The task is to find the biaxial strain in the (001) plane at which YSe (rock salt) has a Fermi velocity of 8.769 ×10⁵ m/s, within 0.020 ×10⁵ m/s. The calculations are carried out with PBEsol in Elk. The set of available settings is limited to -3, -2, -1 and 0 %.

The first calculation is made at 0 % and gives 8.539 ×10⁵ m/s. At the extreme setting the value is too low. With no setting further out to try, the search has to continue on the opposite side, and -1 % is the next candidate. Its result is 8.657 ×10⁵ m/s.

A straight line through the last two runs reaches the target at about -1.9 %. The nearest available setting is -2 %, which gives 8.768 ×10⁵ m/s. As this falls within the tolerance, we stop the search, having made three runs in total.

All of the runs mentioned in this section are set out in the table below, in order of when they were carried out.

| strain (%) | mean Fermi velocity (×10⁵ m/s) |
|---|---|
| 0 | 8.539 |
| -1 | 8.657 |
| -2 | 8.768 |